We ask at which shear strain between [1-100] and [11-20] the minimum direct gap of LaAlO3 (R-3c) reaches 3.687 eV, within 0.010 eV. We answer this with PBEsol calculations in SIESTA. Calculations are available only at 0, +0.75, +1.5 and +2.25 %.

The initial setting is +2.25 %. It yields 3.592 eV. At the edge of the available range, the first setting gives a value below the target. The search is thus restricted to one side. Setting +1.5 % is tried next and yields 3.626 eV. We draw a straight line through the last two results. It reaches the target at about +0.15 %. At 0 %, the nearest option, we obtain 3.833 eV. A straight line through the last two runs reaches the target near +1.06 %. The nearest available setting is +0.75 %. It gives 3.688 eV. This is within the tolerance, so no further run is needed.